### Which biaxial strain in the (0001) plane brings PbBi6Te10 (R-3m) to the target band gap?

Here we search for the biaxial strain in the (0001) plane at which the band gap of PbBi6Te10 (R-3m) equals 0.42 eV to within 0.01 eV, using PBE+D3(BJ) in VASP. We can only run the calculation at -2.25, -1.5, -0.75 and 0 %.

Our first run is at 0 % and gives 0.31 eV. A first run at the outermost setting gave a value that was too low. The only way to go from there is toward the other end, so we tried -1.5 % next and got 0.38 eV. A linear estimate based on the last two runs gives about -2.36 %. The closest available choice is -2.25 %, which yields 0.42 eV. That falls within the tolerance, which finishes the search after three runs.

All of the runs mentioned above are gathered in the following table, in the order they were made.

| strain (%) | band gap (eV) |
|---|---|
| 0 | 0.31 |
| -1.5 | 0.38 |
| -2.25 | 0.42 |